### On the choice of strain along [100] under uniaxial stress that gives KAgO2 (Cmcm) a desired volume per atom

This section follows a search for the strain along [100] under uniaxial stress that gives KAgO2 (Cmcm) a volume per atom of 18.88 Å³, within 0.01 Å³, the volume per atom being calculated with PBEsol in VASP 6.6.1. Runs are possible at no settings other than -1, -0.5, 0, +0.5 and +1 %, so the question can be answered only to within the spacing of this set.

A first calculation at 0 % yields 18.74 Å³.

It is known that stretching a crystal usually gives it more volume. With the current value too low, this fixes the side on which the search must continue, and the run with +0.5 % returned 18.81 Å³.

A straight line through the last two runs reaches the target at about +1.00 %. The nearest available setting is +1 %, which gives 18.88 Å³.

The result falls within the tolerance of the target, and the search is complete after three runs.